Which of these 10 crystals of three elements comes to a maximum zone-centre phonon frequency without LO shift of 337 cm⁻¹, within 30 cm⁻¹? Each is calculated in turn with PBE using VASP. For every candidate, the mean atomic mass is known in advance:

```
candidate  structure  mean atomic mass (u)
CaCO3            R3m                    20
K4BeP2          R-3m                    32
Ga3P2N          P3m1                    48
SrPbF4          R-3m                    62
Al2RhMo       P4/mmm                    63
HfSi2O6         C222                    37
LaPt2Sn       P4/mmm                   162
MnPbO3      P6_3/mmc                    62
Al4AsP3        P-43m                    34
Ru4SiSn3          R3                    99
```

The choice of candidate follows a pattern seen earlier for crystals of three elements. Where the mean atomic mass is higher, the maximum zone-centre phonon frequency without LO shift is mostly lower.

The calculation for CaCO3, the first candidate, gives 1414 cm⁻¹. The last value is too high. A higher mean atomic mass points to LaPt2Sn, at 162 u, which gives 135 cm⁻¹. Since the value falls short of the target, Ru4SiSn3 follows, with a lower mean atomic mass of 99 u. It yields 344 cm⁻¹. With a value this close to the target of 337 cm⁻¹, this crystal is the answer, found after three runs.